Among 11 films that contain tantalum, I searched for one whose density of states near the Fermi level equals 1.2 states/eV per atom to within 0.1 states/eV per atom, using PBEsol calculations in VASP, one candidate at a time.

The table below gives the mean nearest-neighbour distance of every candidate, taken from earlier calculations.

```
candidate          crystal structure                    film  mean nearest-neighbour distance (Å)
ZrTaN(100)                    P4/nmm                   6.2 Å                                 2.09
MgTaN2(110)                        –  9 Å, Mg at the surface                                 2.11
TiTaAl2(110)                    Pmmm                   4.6 Å                                 2.74
TaNi3(001)                      Pmmn                  13.5 Å                                 2.48
ZrTaC2(110)                   P4/mmm                   4.6 Å                                 2.19
Ta6Nb3C2N7(10-10)                  –  14 Å, C at the surface                                 2.06
Ta2Nb7(111)                        –  8 Å, Ta at the surface                                 2.68
HfTaSi(010)                     Pnma                   3.6 Å                                 2.58
Ta2NbC3(10-10)                 P-3m1                   5.4 Å                                 2.04
ScTaZnPt(110)                      –  9 Å, Ta at the surface                                 2.62
TiTaSi2(11-20)                 P-6m2                   7.3 Å                                 2.58
```

I picked the next candidate using a trend seen in earlier results for films that contain tantalum, where those with a larger mean nearest-neighbour distance mostly also have a higher density of states near the Fermi level. For the first candidate, Ta2NbC3(10-10), the calculation gives 0.4 states/eV per atom. To raise the result, I turned to ScTaZnPt(110), which has a larger mean nearest-neighbour distance of 2.62 Å. Its result is 0.8 states/eV per atom. Since the result falls short of the target, the next candidate has a larger mean nearest-neighbour distance. I took TiTaAl2(110) (2.74 Å) and obtained 1.3 states/eV per atom. This meets the target: TiTaAl2(110) has 1.3 states/eV per atom, and I stopped after three runs.